Which of 10 crystals that contain lithium has a minimum direct gap of 2.234 eV, give or take 0.100 eV? To answer this, we calculate the minimum direct gap of one candidate after another, using r2SCAN in VASP.

The following table shows the known mean atomic mass of all candidates.

| candidate | structure | mean atomic mass (u) |
|---|---|---|
| LiYTeO | P3m1 | 59.86 |
| LiZnP | half-Heusler | 34.43 |
| Li3N | ReO3 type | 8.71 |
| CaLi3GaTe4 | P-43m | 71.22 |
| Li2GeTe3 | Imm2 | 78.22 |
| Li2BiSbO4 | Pmma | 51.08 |
| LiBeSb | P6_3mc | 45.90 |
| LiTaO3 | Pnma | 47.18 |
| Li3ScCl4F2 | I4/mmm | 24.56 |
| Li2HfTeO6 | R3 | 41.60 |

For crystals that contain lithium, earlier results suggest that a higher mean atomic mass mostly goes with a smaller minimum direct gap. This trend helps us decide which candidate to try next.

1. As a first candidate we take Li2BiSbO4, which gives 1.056 eV.
2. The result lies below the target. Following the rule of thumb, we pick a crystal whose mean atomic mass is lower, namely LiZnP (34.43 u), and obtain 2.193 eV.

At 2.193 eV, the result for LiZnP meets the target of 2.234 eV, and the search is complete after two runs.